A search over biaxial strain in the (001) plane for a chosen volume per atom of ScAlO3 (Pnma)

For ScAlO3 (Pnma), the question was at which biaxial strain in the (001) plane its volume per atom would equal 9.9 Å³, to within 0.1 Å³. Runs with PBE in VASP were made to answer it. The calculations were restricted to the settings -2.4, -1.2, 0, +1.2 and +2.4 %, and no other values were accessible.

The first run, at 0 %, gave 9.6 Å³. Because stretching a crystal usually gives it more volume, and the value obtained so far was too low, the appropriate next setting was +1.2 %. It gave 9.7 Å³. A straight line through the last two runs reached the target at about +3.6 %. The nearest available setting was +2.4 %, which gave 9.9 Å³. The search was therefore finished, having reached 9.9 Å³ within the tolerance.